Runs in VASP 6.6.1 with r2SCAN+D3(BJ) are used to find the pressure at which the volume per atom of TiSe5 (Cmcm) comes to 23.756 Å³, to within 0.050 Å³. No setting other than 0, 0.5, 1 and 1.5 GPa can be run.

A first run is made at 0 GPa. It gives 24.138 Å³. So far the result is too high. It is known that pressure lowers the volume per atom. The search therefore moves to 1 GPa, which gives 23.387 Å³. The last two runs, joined by a straight line, point to about 0.51 GPa. The run is made at 0.5 GPa, the nearest setting, and gives 23.734 Å³. That is within the tolerance, so the search ends here.